## Choice of biaxial strain in the (0001) plane to reach a specified density for TiZn2 (P6_3/mmc)

This section determines, by PBEsol calculations in VASP 6.6.1, the biaxial strain in the (0001) plane that brings the density of TiZn2 (P6_3/mmc) to 6.74 g/cm³ with a tolerance of 0.03 g/cm³. It should be borne in mind that the workflow permits runs at -3, -1.5, 0, +1.5 and +3 % alone.

Run one is made at 0 % and gives 6.87 g/cm³. The value so far is too high. Since stretching a crystal usually lowers its density, the next setting lies on the side this indicates, and +3 % gives 6.61 g/cm³. A straight line through the last two runs reaches the target at about +1.5 %. The nearest available setting is +1.5 %, which gives 6.73 g/cm³. With this the target of 6.74 g/cm³ is met to within tolerance, and no further runs are needed.

The following table sets out all of the runs above, in the order in which they were performed.

```
strain (%)  density (g/cm³)
0                      6.87
3                      6.61
1.5                    6.73
```